Among 15 crystals of space group P-3m1, we looked for one with an elastic constant C12 of 36 GPa, within 6 GPa. The elastic constant C12 was calculated with SevenNet-l3i5 in SevenNet 0.13.0, candidate by candidate. The volume per atom of every candidate was already known from earlier calculations. Here they are.

| candidate | volume per atom (Å³) |
|---|---|
| HfMo2C3 | 11.1 |
| Al2Pt9Ge | 15.3 |
| CaMg2Bi2 | 30.8 |
| HfAl4C4 | 11.8 |
| Ta2Co9W | 11.9 |
| LaZn2Al2 | 22.5 |
| ScGa2InO6 | 11.6 |
| ZrAl2PbO6 | 12.6 |
| Zr2HfN3 | 12.1 |
| SrCa2N2 | 18.9 |
| BaCa2F6 | 16.1 |
| Hf2TiC2N | 11.6 |
| LaYAl2O6 | 12.9 |
| MnAg2N2 | 12.1 |
| Ba3ZrSn2O9 | 14.9 |

For crystals of space group P-3m1, earlier data linked volume per atom and elastic constant C12. A larger volume per atom mostly came with a lower elastic constant C12. That guided which candidate we tried. The search began with Al2Pt9Ge, which gave 173 GPa. Above the target. A crystal with a larger volume per atom was needed. We took CaMg2Bi2 (30.8 Å³), which gave 29 GPa. The value fell short, so we moved to a smaller volume per atom. LaZn2Al2, at 22.5 Å³, gave 40 GPa. This crystal met the target of 36 GPa. The search ended.